Which of 8 crystals that contain fluorine has an effective hole mass of 1.7 mₑ, within 0.1 mₑ? We calculate the effective hole mass with LDA in GPAW, one candidate at a time. A prior relaxation with rev-vdW-DF2 supplies the structures used here.

From earlier calculations, the candidates have the following minimum direct gaps:

| candidate | structure | minimum direct gap (eV) |
|---|---|---|
| SiSnS2F2 | Pmn2_1 | 1.7 |
| SiPbS2F2 | Pmn2_1 | 2.1 |
| CdSnF4 | R-3m | 3.1 |
| GeSnF4 | P4/nmm | 2.7 |
| SrSnF4 | P4/nmm | 3.5 |
| GeF2 | P2_12_12_1 | 4.2 |
| BaSn2PbF8 | C2/m | 3.9 |
| BaGeF4 | P4/nmm | 3.8 |

Earlier results for crystals that contain fluorine show a trend: the minimum direct gaps and effective hole masses mostly rise together. This trend steers the choice of the next candidate.

The candidate BaSn2PbF8 goes first and gives 2.6 mₑ.

Since the value is too high, we choose GeSnF4, whose minimum direct gap is smaller at 2.7 eV. Its result is 1.6 mₑ.

This crystal meets the target of 1.7 mₑ. The search ends after two runs.